Aim: among 10 crystals that contain cadmium, find one with a shear modulus of 14.8 GPa (tolerance 0.5 GPa). Each candidate is calculated in turn with SevenNet-l3i5, using SevenNet 0.13.0. From previous calculations, the formation energy of each candidate is as follows.

| candidate | formation energy (eV/atom) |
|---|---|
| MgZn2CdO4 (Amm2) | -1.583 |
| Mg2Cd2TeS3 (Pmmm) | -0.783 |
| YCd4SbO4 (P4/mmm) | -1.232 |
| InCd2N (R-3m) | 0.388 |
| ScInCdO4 (R3m) | -2.059 |
| MgZnCdS3 (P3m1) | -0.940 |
| CdPb2Te3 (P-3m1) | -0.377 |
| Cd2FeAgTe4 (Cm) | -0.191 |
| Zn2CdHgS4 (P3m1) | -0.565 |
| ZnCdCuO3 (P3m1) | -0.902 |

In earlier results for crystals that contain cadmium, a lower shear modulus was mostly found together with a higher formation energy. This steers the choice.

Started with ZnCdCuO3. Its shear modulus comes out at 17.6 GPa. The value is too high, so the next pick has a higher formation energy. Zn2CdHgS4, with -0.565 eV/atom, gives 18.7 GPa. This went the wrong way. Zn2CdHgS4 does not follow the rule, so there is more to it than the formation energy. Search continues. Going to a higher formation energy because the value is too high: Cd2FeAgTe4, formation energy -0.191 eV/atom, result 10.2 GPa. From a linear estimate the target should lie at a formation energy of about -0.393 eV/atom. The nearest candidate still untried is CdPb2Te3, at -0.377 eV/atom, which gives 15.0 GPa. Match found: this is the crystal that was looked for. Search closed.